Adjustment of biaxial strain in the (001) plane for a prescribed band gap of Cu8SeSO2 (F-43m)

For Cu8SeSO2 (F-43m), the biaxial strain in the (001) plane is to be found at which the band gap equals 0.991 eV to within 0.020 eV. The question is answered by calculations with rev-vdW-DF2, using CP2K 2026.2. The structures used here were obtained beforehand by relaxation with PBEsol. No settings other than -3, -2, -1 and 0 % were considered in the calculations.

At 0 %, the first run yields 1.155 eV. A value that was too high was obtained in the first run, which used one of the two extreme settings. The remaining candidates all lay on one side, and −1 % was taken next. The result was 1.101 eV. A straight line through the last two runs reaches the target at about −3.0 %. The nearest available setting is −3 %, which gives 0.845 eV. The target is estimated at about −1.9 % by a straight line through the two latest runs. The nearest setting that can be used is −2 %, and it gives 0.978 eV. The deviation from the target is within the tolerance. The search was therefore closed.